**Which of the films with (100) faces that contain oxygen reaches the target ionisation energy**

The study searches 15 films with (100) faces that contain oxygen for one with an ionisation energy of 8.039 eV, within 0.200 eV. We compute the ionisation energy for one candidate after another, using r2SCAN in the unnamed plane-wave code. Each candidate already has a calculated mean nearest-neighbour distance, shown in the table.

| candidate | crystal structure | film | mean nearest-neighbour distance (Å) |
|---|---|---|---|
| BaCaCu2O3(100) | – | 13 Å, Ca at the surface | 1.957 |
| Sr2TiO4(100) | I4/mmm | 7.7 Å | 2.077 |
| Ca2PtO4(100) | Pbam | 14.3 Å | 2.101 |
| LaAgSO(100) | P4/nmm | 12.3 Å | 2.447 |
| LaTaO4(100) | I-4m2 | 10.0 Å | 2.005 |
| V2O5(100) | Pmmn | 7.1 Å | 1.662 |
| SiO2(100) | – | 8 Å, O at the surface | 1.730 |
| Y10S2O13(100) | – | 11 Å, S at the surface | 2.239 |
| HfGeO4(100) | Cmmm | 16.5 Å | 1.907 |
| Hf2Ti2SeO7(100) | – | 12 Å, Se at the surface | 1.956 |
| CaSO4(100) | Cmcm | 3.5 Å | 1.626 |
| Ba2Sr2P2O(100) | I4/mmm | 12.1 Å | 2.766 |
| KNa2AsO4(100) | I-42m | 5.7 Å | 1.933 |
| Ba2Cu2O3(100) | C2/m | 6.5 Å | 1.972 |
| TiWO5(100) | Pmn2_1 | 9.4 Å | 1.777 |

Earlier results for films with (100) faces that contain oxygen show that those with a larger mean nearest-neighbour distance mostly have a lower ionisation energy. This guides the choice of candidates.

LaAgSO(100) comes first and gives 4.093 eV. Too low. The next candidate, HfGeO4(100), has a smaller mean nearest-neighbour distance (1.907 Å) and yields 8.129 eV. The search therefore ends with this crystal after two runs.